We wish to determine the strain along [111] under uniaxial stress that brings the volume per atom of ZnO (zinc blende) to 11.93 Å³, to within 0.01 Å³. The calculations are made in MACE 0.3.16 with MACE-MPA-0+D3(BJ). In the present case, a calculation can be run at -4.5, -3, -1.5 and 0 % only.

A first calculation is made at 0 %. The result is 12.16 Å³. Our result is too high, and we use what is known to decide the next step. As stretching a crystal usually gives it more volume, the appropriate setting is -3 %. With it we obtain 12.01 Å³.

A linear estimate from the last two runs places the target near -4.6 %. The closest setting we can use is -4.5 %, and there the result is 11.93 Å³. The result meets the target of 11.93 Å³ within the tolerance, and no further runs are needed.